We vary the biaxial strain in the (001) plane for CuAgHgSnTe4 (I-4). The goal is a density of 6.26 g/cm³, within 0.01 g/cm³. The calculations use SevenNet-0 in SevenNet 0.13.0. The runs are limited to 0, +0.75, +1.5 and +2.25 %.

A first run at 0 % gives 6.30 g/cm³. So far the result is too high. Since stretching a crystal usually lowers its density, we move to +1.5 %. The result is 6.23 g/cm³. A linear estimate from the last two runs points to about +0.86 %. We take the nearest setting, +0.75 %. The result is 6.26 g/cm³. The value lies within the tolerance. We stop after three runs.